# Biaxial strain in its plane as a handle on the electron affinity of BN (single layer)

Here's the question: at which biaxial strain in its plane does the electron affinity of BN (single layer) reach 1.284 eV, to within 0.010 eV? We answer it with PBE calculations in CP2K. Our options for the calculation are 0, +0.75, +1.5 and +2.25 %. Any answer has to be one of these.

First we try +1.5 %, which gives 1.369 eV. Too high, then. With a single point there's no telling which direction helps, so we try +0.75 % and get 1.282 eV. Close enough to 1.284 eV, and the search ends after two runs. An interpolation between the runs gives about +0.767 % as the setting for exactly 1.284 eV.